**Finding a crystal with a given surface energy among films with (10-10) faces**

The question was which of 14 films with (10-10) faces had a surface energy of 3.33 J/m², within 0.10 J/m². We calculated the surface energy one candidate at a time, with PBEsol in the unnamed plane-wave code. From earlier calculations we already had the mean nearest-neighbour distance of each candidate, listed below.

```
candidate           crystal structure    film  mean nearest-neighbour distance (Å)
Hf3As2S3(10-10)                 P-62m  12.3 Å                               2.4660
Pb2SeS(10-10)                    R-3m   6.1 Å                               2.7422
Al3CoNi2(10-10)                 P-3m1  10.5 Å                               2.4024
TaNbC2(10-10)                   P-3m1  13.5 Å                               2.2080
ScCuSi(10-10)                   P-62m  11.0 Å                               2.5307
InNi3(10-10)                 P6_3/mmc   9.1 Å                               2.4557
ScGaN2(10-10)                    R-3m   5.4 Å                               1.9255
MgCo2(10-10)                 P6_3/mmc  12.3 Å                               2.4475
CoCu2Au3Sn6(10-10)              P-3m1  10.8 Å                               2.6113
HfGaNi(10-10)                   P-62m   5.9 Å                               2.5137
Ta2C(10-10)                 CdI2 type  16.1 Å                               2.1535
NiCu(10-10)                      R-3m   4.3 Å                               2.3667
V2AlC(10-10)                 P6_3/mmc  10.0 Å                               2.1493
ScInN2(10-10)                    R-3m   5.6 Å                               2.0841
```

The choice was guided by earlier results for films with (10-10) faces, where those with a larger mean nearest-neighbour distance mostly had a lower surface energy.

The search began with HfGaNi(10-10), at 2.47 J/m². Since the result was below the target, we moved to a smaller mean nearest-neighbour distance and took NiCu(10-10) (2.3667 Å), which gave 2.33 J/m². For NiCu(10-10) the value went the wrong way, which showed that mean nearest-neighbour distance did not tell the whole story. The search continued. To bring the value up, the next pick had a smaller mean nearest-neighbour distance. It was V2AlC(10-10), whose mean nearest-neighbour distance was 2.1493 Å, and the result was 3.39 J/m². This was the crystal we wanted, so we stopped there.